We have 8 crystals of space group P-1 and want one whose formation energy is -1.460 eV/atom, give or take 0.090 eV/atom. We calculate the formation energy for one candidate after another with PBE in CP2K 2026.2. Earlier calculations tell us the mean nearest-neighbour distance of all the candidates. Let us write them down.

```
candidate   mean nearest-neighbour distance (Å)
Zr7As4O8                                  2.224
Si2GeSnO8                                 1.821
Ta2NbWSe8                                 2.555
Zr7P4O8                                   2.209
Pb10TeSeS8                                3.006
Zr7N4O8                                   2.106
ZrTi2SiO8                                 1.881
HfSiGeSnO8                                1.886
```

Earlier results for crystals of space group P-1 show that those with a larger mean nearest-neighbour distance mostly have a higher formation energy. We use that to pick which candidate to try. We try Ta2NbWSe8 first and find -0.493 eV/atom. Too high. We move to a smaller mean nearest-neighbour distance and take Zr7P4O8, whose mean nearest-neighbour distance is 2.209 Å. It gives -2.348 eV/atom. Too low. We move to a larger mean nearest-neighbour distance and take Zr7As4O8, whose mean nearest-neighbour distance is 2.224 Å. It gives -2.272 eV/atom. Here the search comes up empty. The rule and the data so far tell us to look for a mean nearest-neighbour distance between 2.224 Å and 2.555 Å. We go through the remaining candidates, and none of them lies there. Of all the results, the value for Zr7As4O8, -2.272 eV/atom, comes nearest.